Which of 13 films that contain molybdenum comes to a density of states near the Fermi level of 0.579 states/eV per atom, give or take 0.040 states/eV per atom? To find out, PBE calculations in VASP 6.6.1 are run for one candidate at a time.

The following table gives, for each candidate, the mean nearest-neighbour distance obtained in earlier calculations.

```
candidate      crystal structure                     film  mean nearest-neighbour distance (Å)
MoN(101)                  I4/mmm                    8.3 Å                                1.961
W2MoSi6(010)                Fmmm                    7.9 Å                                2.549
NbMo2(100)                  Fmmm                    4.8 Å                                2.551
W2Mo5(110)                  C2/m                    8.7 Å                                2.619
IrMoO5(010)                 Amm2                    3.9 Å                                1.868
TaNb2Mo2(100)                  –  13 Å, Ta at the surface                                2.704
MoO2(001)               P4_2/mnm                    4.8 Å                                1.882
HfMoCN(11-20)               P3m1                    6.0 Å                                2.080
VMoN2(11-20)               P-6m2                    5.6 Å                                2.006
Ti2Mo2CN(100)               Imm2                    6.3 Å                                2.024
Nb2Mo3(001)                    –   8 Å, Nb at the surface                                2.715
W5Mo(010)                   Cmmm                    6.7 Å                                2.695
CoNiMo2(110)                Pmmm                    4.3 Å                                2.479
```

Earlier results for films that contain molybdenum point to a tendency for the density of states near the Fermi level to be higher when the mean nearest-neighbour distance is larger, and the search makes use of this.

The first candidate is TaNb2Mo2(100), with a calculated density of states near the Fermi level of 0.871 states/eV per atom. Since the result lies above the target, the next candidate should have a smaller mean nearest-neighbour distance. The crystal CoNiMo2(110), with 2.479 Å, gives 1.315 states/eV per atom. The result for CoNiMo2(110) moved away from the target, against the rule of thumb, so the mean nearest-neighbour distance is clearly not all that counts. The search continues nonetheless. As the result is too high, the search moves to a smaller mean nearest-neighbour distance and takes IrMoO5(010) (1.868 Å), which comes out at 0.251 states/eV per atom. Following a straight line through the last two results, the target should lie at a mean nearest-neighbour distance of about 2.056 Å. The nearest candidate still available is HfMoCN(11-20), with 2.080 Å, and it gives 0.598 states/eV per atom. With this the result falls inside the tolerance, which identifies the crystal that was looked for.